Band gap as a selection criterion for crystals that contain gallium

This section describes a search among 11 crystals that contain gallium for one whose band gap equals 1.6 eV, within 0.2 eV. Each candidate is calculated individually with TASK in GPAW. The atomic positions and cell parameters were fixed at the result of a preceding relaxation with PBEsol. The mean atomic mass is already known for each candidate and is listed in the following table.

\begin{tabular}{lr}
\hline
candidate & mean atomic mass (u) \\
\hline
Al7GaN8 (P3m1) & 23.2 \\
GaBiO3 (Imma) & 65.3 \\
Ga2O3 (R-3c) & 37.5 \\
GaAl3N4 (Pm) & 25.8 \\
GaP (zinc blende) & 50.3 \\
Al2GaAs2P (P3m1) & 50.8 \\
Ga2InSb3 (Imm2) & 103.3 \\
Sc2GaN3 (P3m1) & 33.6 \\
Ga2SbAs (P3m1) & 84.0 \\
GaAs (wurtzite) & 72.3 \\
Ga3As2P (Imm2) & 65.0 \\
\hline
\end{tabular}

For crystals that contain gallium, previous results indicate that the band gap is mostly smaller where the mean atomic mass is higher. The next candidate is chosen on this basis.

Ga2InSb3 is taken as the first candidate. The calculated band gap is 0.6 eV.

The value lies below the target. The search therefore moves to Ga2SbAs, whose mean atomic mass of 84.0 u is lower, and obtains 0.2 eV.

For Ga2SbAs, the value departs from the target rather than approaching it. This indicates that other factors besides the mean atomic mass play a role. The search goes on. Being below the target, this result points to a crystal with a lower mean atomic mass. Ga3As2P, whose mean atomic mass is 65.0 u, gives 2.1 eV.

A straight line through the last two results places the target at a mean atomic mass of about 70.0 u. Of the remaining candidates, GaAs comes closest, at 72.3 u, and gives 1.6 eV.

This is the crystal that was sought, and the search concludes here.